We ask at which strain along [100] under uniaxial stress the volume per atom of Cu3SbS4 (I-42m) reaches 19.32 Å³, within 0.01 Å³. r2SCAN calculations in the unnamed plane-wave code answer this. Calculations are available only at -2, -1, 0, +1 and +2 %.

At +2 %, the result is 19.45 Å³.

The value so far is too high. Since stretching a crystal usually gives it more volume, the next run uses +1 %. It gives 19.41 Å³.

The last two runs suggest, by a straight line, about -1.3 %. The closest setting we can use is -1 %. It yields 19.32 Å³.

The result lies within the tolerance. The search ends after three runs.

A full list of the runs, in order, is given below.

| strain (%) | volume per atom (Å³) |
|---|---|
| 2 | 19.45 |
| 1 | 19.41 |
| -1 | 19.32 |